# Matching a wanted effective electron mass within crystals of space group P-43m

Among 8 crystals of space group P-43m, we look for one with an effective electron mass of 0.397 mₑ, within 0.010 mₑ. Each candidate is calculated in turn with MS2 in GPAW. A relaxation with PBEsol preceded these calculations and fixed the structures. The candidates and their minimum direct gaps, as found in earlier calculations, are these:

| candidate | minimum direct gap (eV) |
|---|---|
| Ga3AlN4 | 2.5 |
| Na2Cd3Te4 | 1.3 |
| Si3SnC4 | 2.0 |
| Na2Cd3Se4 | 1.3 |
| AlB3N4 | 4.0 |
| CaZn3O4 | 1.5 |
| MgZn3O4 | 1.3 |
| AlIn3N4 | 0.6 |

Earlier results for crystals of space group P-43m show that those with a larger minimum direct gap mostly have a larger effective electron mass. This guides the choice among the candidates.

We begin with CaZn3O4. Its effective electron mass comes out as 0.245 mₑ. The last value is too low. A larger minimum direct gap points to Ga3AlN4, at 2.5 eV, which gives 0.199 mₑ. The calculation for Ga3AlN4 moved away from the target. The minimum direct gap is therefore not the only guide, but the search goes on. Since the value falls short of the target, AlB3N4 follows, with a larger minimum direct gap of 4.0 eV. It yields 0.397 mₑ. This crystal is therefore the one sought, and the search ends after three runs.